Which of 15 crystals that contain carbon has a maximum zone-centre phonon frequency without LO shift of 122 cm⁻¹, within 20 cm⁻¹? We calculate the maximum zone-centre phonon frequency without LO shift with LDA in CP2K, one candidate at a time.

From earlier calculations, the candidates have the following values of mean nearest-neighbour distance.

```
candidate            mean nearest-neighbour distance (Å)
CO2 (P4_12_12)                                     1.366
SiGePbC (P3m1)                                     2.093
Cu2C (antifluorite)                                2.115
Si5Sn2C (Cmm2)                                     2.185
SnPbCS (P3m1)                                      2.347
ScAl3C3 (P6_3/mmc)                                 2.034
GeSn2C (P-4m2)                                     2.318
GeSn2C (R3m)                                       2.283
Si3SnC4 (P-43m)                                    1.920
Sn2C (antifluorite)                                2.687
ZnNi3C (Pm-3m)                                     1.996
Ca2C (antifluorite)                                2.662
Si3C (P3m1)                                        2.002
Si3Sn2C (P3m1)                                     2.190
GeSn6C (Pm)                                        2.395
```

Among crystals that contain carbon, earlier results suggest that the maximum zone-centre phonon frequency without LO shift is mostly lower when the mean nearest-neighbour distance is larger. The search makes use of this trend.

A first calculation for ScAl3C3 gives 798 cm⁻¹.

Since the result is above the target, we look for a larger mean nearest-neighbour distance. Sn2C, at 2.687 Å, gives 114 cm⁻¹.

This result meets the tolerance, so this crystal is the one we wanted.